Among 10 crystals of space group P2_1/m that contain oxygen, one with an effective electron mass of 1.11 mₑ within 0.03 mₑ is sought. The calculations use PBEsol in VASP, one candidate at a time. Each candidate's minimum direct gap, taken from earlier calculations, appears in the following table.

```
candidate  minimum direct gap (eV)
LuScO3                       4.070
Rb2AgPO4                     2.172
LaAlO3                       4.339
Rb2AgAsO4                    1.430
K2BiPCO7                     3.945
CaTeO3                       2.759
LaScO3                       3.920
Rb2AgSbO4                    1.039
MgZnCdO3                     1.107
Y2Si2O7                      5.303
```

Earlier results for crystals of space group P2_1/m that contain oxygen show that those with a larger minimum direct gap mostly have a larger effective electron mass. This guides the choice among the candidates.

1. For the first candidate, Rb2AgSbO4, the effective electron mass comes out at 0.44 mₑ.
2. The value lies below the target. A candidate with a larger minimum direct gap is needed. LuScO3, at 4.070 eV, gives 1.16 mₑ.
3. Next, LaScO3 is chosen, since its minimum direct gap of 3.920 eV lies nearest to the 3.860 eV given by a straight line through the last two results. It gives 0.74 mₑ.
4. Too low. Next is K2BiPCO7, whose minimum direct gap of 3.945 eV is larger, with a result of 1.09 mₑ.

Being within the tolerance, this crystal concludes the search.